We look for the biaxial strain in the (100) plane that gives TiO2 (rutile) an in-plane stress of −2.255 GPa, within 0.500 GPa. Each run is a PET-OMat-S calculation in UPET. Runs were possible at a fixed set of settings only. These were -1.5, -0.75, +0.75 and +1.5 %.

The first run is at +1.5 %. It gives 4.809 GPa. It is known that more stretching needs more tensile stress. With the value too high, the search turns to +0.75 %. The result there is 2.406 GPa. A linear estimate from the last two results points to about −0.70 %. We run the closest setting, −0.75 %, and get −2.493 GPa. The result at −0.75 %, −2.493 GPa, is within range of −2.255 GPa. So −0.75 % is the answer, after three runs.